This search concerned the biaxial strain in the (001) plane needed for Si7Ge (P-43m) to reach a strain normal to the plane of 1.29 %, within 0.20 %. The strain normal to the plane was calculated with Tersoff, using LAMMPS. Runs could be performed only at -2.4, -1.2, +1.2 and +2.4 %.

The first run, at +1.2 %, gave -1.18 %.

Because a crystal that is stretched in a plane usually gets thinner across it, and the value obtained so far was too low, the appropriate next setting was -1.2 %. It gave 1.21 %. The search was therefore finished, having reached 1.29 % within the tolerance.